We want the share of W replaced by Mo at which WSiGe (I4mm) has a volume per atom of 14.472 Å³, give or take 0.004 Å³. To find it we run PET-OMat-S calculations with UPET 0.3.1. Now, runs can be done at 0, 25, 50, 75 and 100 %, but not at any other setting.

We start at 0 %, which gives 14.533 Å³. The first run lay at the limit of the available settings, and its value is too high. Of the settings left, 50 % is taken next. The result is 14.493 Å³. The linear estimate from the last two runs is about 76 %. We take 75 %, as close as we can get, which gives 14.471 Å³. This lands close enough to 14.472 Å³, so we are done after three runs.